# Data on Al (fcc): shortest interatomic distance versus biaxial strain in the plane normal to [111]

The search described below seeks the biaxial strain in the plane normal to [111] at which Al (fcc) has a shortest interatomic distance of 2.814 Å, within 0.004 Å, with every run done with r2SCAN in the unnamed code. Runs are available at -2.5, -2.08, -1.67, -1.25, -0.83, -0.42 and 0 % and at no other settings, which means the setting in question can only be one of these.

Starting at -0.83 %, the calculation gives 2.801 Å. It is known that stretching a crystal usually moves its atoms apart. With the current value too low, this pointed the search toward 0 %, and the run there gave 2.824 Å.

Drawing a straight line through the two most recent points puts the target at roughly -0.36 %, and the run at -0.42 %, the nearest available setting, yields 2.812 Å. The result is within the tolerance of the target, which concludes the search.

The following table gathers these runs, ordered as they were performed.

| strain (%) | shortest distance (Å) |
|---|---|
| -0.83 | 2.801 |
| 0 | 2.824 |
| -0.42 | 2.812 |